Target mean nearest-neighbour distance of Si2GeO6 (C222): scan over pressure

The task was to find the pressure at which the mean nearest-neighbour distance of Si2GeO6 (C222) reached 1.604 Å, within 0.001 Å. This was answered with calculations using LDA in CP2K 2026.2. Calculations were possible only at 0, 3, 6, 9 and 12 GPa, so the search was restricted to these settings.

The search began with a run at 9 GPa and a result of 1.594 Å. So far the value had been too low. It is established that pressure usually brings the atoms closer together, so 6 GPa was chosen for the next run, and it gave 1.600 Å. The last two runs, joined by a straight line, pointed to about 4.0 GPa. The next run was therefore made at 3 GPa, the nearest available setting, and gave 1.607 Å. We found no available setting that gave 1.604 Å within the tolerance. The target fell between the results of the adjacent settings 3 GPa and 6 GPa, with 3 GPa the closer at 1.607 Å. A linear estimate put the crossing near 4.3 GPa.